Our question concerns ZnSe (zinc blende): what pressure brings its minimum direct gap to 2.37 eV, give or take 0.01 eV? To find out, we run G0W0@PBEsol calculations in VASP 6.6.1. The crystal structures used here had been relaxed beforehand with PBEsol. Only 0, 0.5, 1, 1.5 and 2 GPa are available as settings for the runs, and any answer must be chosen from among them.

As a starting point we take 0 GPa, and the result is 2.33 eV. Run one took an extreme setting and fell short. Settings on one side are all that is left. Trying 1 GPa gives 2.41 eV. If we draw a straight line through the two most recent results, it meets the target near 0.50 GPa. We therefore run at 0.5 GPa, the closest setting we can use, and get 2.37 eV. The result is within the accepted tolerance, so we can stop.